# Looking through crystals that contain tin for a target estimated Vickers hardness

I looked for a crystal with an estimated Vickers hardness of 18.0 GPa, within 0.1 GPa, among 11 crystals that contain tin, working through them one at a time with GFN1-xTB in tblite 0.8.0. Each candidate's bulk modulus was already available from earlier calculations, and the table below lists them.

\begin{tabular}{lrr}
\hline
candidate & structure & bulk modulus (GPa) \\
\hline
Si3Ge4Sn3 & Cm & 68.09 \\
Ge7Sn & P-43m & 69.48 \\
Si3Sn & C2/m & 83.64 \\
Si2Ge3Sn & P3m1 & 68.85 \\
Si9Sn & I-4 & 85.89 \\
Si4Ge5Sn & I-4m2 & 73.81 \\
Si3Sn & Cmcm & 79.84 \\
SiGe7Sn2 & Imm2 & 69.67 \\
Si4GeSn & P3m1 & 72.18 \\
Si4SnC5 & I-4m2 & 196.24 \\
SiGe2Sn3 & P3m1 & 65.50 \\
\hline
\end{tabular}

Earlier results for crystals that contain tin show that those with a higher bulk modulus mostly have a higher estimated Vickers hardness, and I used this to guide the choice. My first choice was Si3Ge4Sn3, and its estimated Vickers hardness turned out to be 4.2 GPa. Being too low, the result pointed to a crystal with a higher bulk modulus. That was Si9Sn, at 85.89 GPa, with a result of 6.6 GPa. That is too low, so next I took a crystal with a higher bulk modulus: Si4SnC5, whose bulk modulus is 196.24 GPa. It gave 18.1 GPa. That makes this crystal the one being looked for, and the search stops here.